Tuning the mean nearest-neighbour distance of Ti6GaBSb (P-6) through the pressure

The question was at which pressure the mean nearest-neighbour distance of Ti6GaBSb (P-6) reached 2.5085 Å, within 0.0040 Å. We answered it with r2SCAN calculations in VASP 6.6.1. We could run the calculations at 0, 4, 8, 12 and 16 GPa and at no other settings.

At 4 GPa, the first run gave 2.5262 Å.

We had a value that was too high. The physics was clear: pressure usually brings the atoms closer together. So 12 GPa came next. Its result was 2.4918 Å.

A straight line through the last two runs reached the target at about 8.1 GPa. The nearest available setting was 8 GPa. It gave 2.5083 Å.

That fell within the tolerance. No further run was needed.